# Which of the crystals of space group I-4m2 has the minimum optical phonon frequency we are after

Here is the search for a minimum optical phonon frequency of 28.95 cm⁻¹, within 4.00 cm⁻¹, among 9 crystals of space group I-4m2. Each candidate was calculated in turn with PBEsol in VASP 6.6.1. I have listed the volume per atom for every candidate below, as known from earlier calculations.

```
candidate   volume per atom (Å³)
MgZn2Te2Se                27.668
LaAlS3                    25.389
NbAl2Ru                   14.952
GaB2SbAs2                 17.920
Zr2Mo2CN                  14.097
RbMg2AsSe                 31.790
Ga2InB2P5                 17.198
Sc2InN3                   14.631
AlB2SbP2                  16.481
```

Among crystals of space group I-4m2, a larger volume per atom has mostly gone with a lower minimum optical phonon frequency in earlier results. That steered which candidate I picked next.

1. First up was NbAl2Ru, with a result of 140.45 cm⁻¹.
2. With the result too high, RbMg2AsSe came next because of its larger volume per atom (31.790 Å³). It gave 31.71 cm⁻¹.

That puts it within the tolerance, so I stopped the search with this crystal.